# Identifying a crystal with a given defect formation energy among point defects in crystals that contain oxygen

Which of 15 point defects in crystals that contain oxygen has a defect formation energy of 4.442 eV, within 0.300 eV? The defect formation energy is calculated for one candidate at a time with PBE+D3(BJ) in VASP 6.6.1.

The table below lists the outward shift of the neighbours of the candidates, as obtained in earlier calculations.

```json
[
  {"candidate": "HgO", "crystal structure": "P3_221", "defect": "O vacancy, −0.75% biaxial strain in the (0001) plane, cell of 23 atoms", "mean outward shift of neighbours (Å)": -0.30},
  {"candidate": "Mg2ZnO3", "crystal structure": "P-3m1", "defect": "O vacancy (next to 6 Mg), cell of 23 atoms", "mean outward shift of neighbours (Å)": 0.01},
  {"candidate": "LaIO", "crystal structure": "P4/nmm", "defect": "La vacancy, cell of 23 atoms", "mean outward shift of neighbours (Å)": 0.28},
  {"candidate": "Sb2Te2O", "crystal structure": "C2/m", "defect": "Sb-on-Te antisite (site 2 of 2), cell of 30 atoms", "mean outward shift of neighbours (Å)": -0.11},
  {"candidate": "MgAl2SiO6", "crystal structure": "P-3m1", "defect": "Mg-on-Si antisite, cell of 40 atoms", "mean outward shift of neighbours (Å)": 0.15},
  {"candidate": "HfO2", "crystal structure": "CdI2 type", "defect": "O vacancy, cell of 26 atoms", "mean outward shift of neighbours (Å)": 0.01},
  {"candidate": "WMoO4", "crystal structure": "P-6m2", "defect": "O vacancy (next to 3 Mo), cell of 23 atoms", "mean outward shift of neighbours (Å)": -0.01},
  {"candidate": "MgSn2O3", "crystal structure": "P2_1/m", "defect": "O vacancy (next to 4 Sn), cell of 23 atoms", "mean outward shift of neighbours (Å)": -0.08},
  {"candidate": "MgSnO2", "crystal structure": "P2_1/m", "defect": "O vacancy (next to 4 Sn), cell of 31 atoms", "mean outward shift of neighbours (Å)": -0.09},
  {"candidate": "Mg4H2O5", "crystal structure": "P-3m1", "defect": "O vacancy (site 3 of 3), cell of 43 atoms", "mean outward shift of neighbours (Å)": 0.01},
  {"candidate": "LiInO2", "crystal structure": "P4/nmm", "defect": "In vacancy, +1.5% biaxial strain in the (001) plane, cell of 31 atoms", "mean outward shift of neighbours (Å)": 0.28},
  {"candidate": "CdH2O2", "crystal structure": "P-3m1", "defect": "Cd vacancy, cell of 29 atoms", "mean outward shift of neighbours (Å)": 0.23},
  {"candidate": "Al2AsPO8", "crystal structure": "P222", "defect": "As-on-Al antisite (site 2 of 2), cell of 24 atoms", "mean outward shift of neighbours (Å)": 0.21},
  {"candidate": "ZnI2O6", "crystal structure": "P3", "defect": "I vacancy (site 2 of 2), cell of 26 atoms", "mean outward shift of neighbours (Å)": 0.41},
  {"candidate": "CuSnO2", "crystal structure": "P4mm", "defect": "Cu-on-Sn antisite, cell of 32 atoms", "mean outward shift of neighbours (Å)": -0.05}
]
```

For point defects in crystals that contain oxygen, earlier results indicate that the defect formation energy is mostly higher when the outward shift of the neighbours is larger. The search makes use of this.

The search begins with the O vacancy in HfO2. Its defect formation energy is 6.992 eV. Since the result is too high, the next candidate should have a smaller outward shift of the neighbours. We choose the Sb-on-Te antisite in Sb2Te2O, with −0.11 Å, and obtain 0.757 eV. A straight line through the last two results puts the target at an outward shift of the neighbours of about −0.04 Å. Of the crystals left, the Cu-on-Sn antisite in CuSnO2 comes nearest, with −0.05 Å, and gives 1.956 eV. Because this is too low, the search moves to the O vacancy in WMoO4, a crystal with a larger outward shift of the neighbours of −0.01 Å. Its result is 4.492 eV. This value agrees with the target of 4.442 eV within the tolerance, so this crystal is the one looked for.